## Finding the biaxial strain in the (100) plane that gives In3AsP2 (I-4m2) a desired in-plane stress

The question addressed here is at which biaxial strain in the (100) plane the in-plane stress of In3AsP2 (I-4m2) reaches −0.89 GPa, within 0.20 GPa, and it is answered by PBEsol calculations in the unnamed plane-wave code. Calculations are available only at -1.6, -0.8, +0.8 and +1.6 %, so the answer can be given only in terms of these settings.

Starting at +0.8 %, the first run returns 0.96 GPa. It is established that more stretching needs more tensile stress. As the value found up to this point is too high, the search continued at −0.8 %, where the calculation gave −0.98 GPa. Since this agrees with the target of −0.89 GPa within the tolerance, no further runs are needed. By interpolation between the runs, a value of exactly −0.89 GPa corresponds to a setting of about −0.726 %.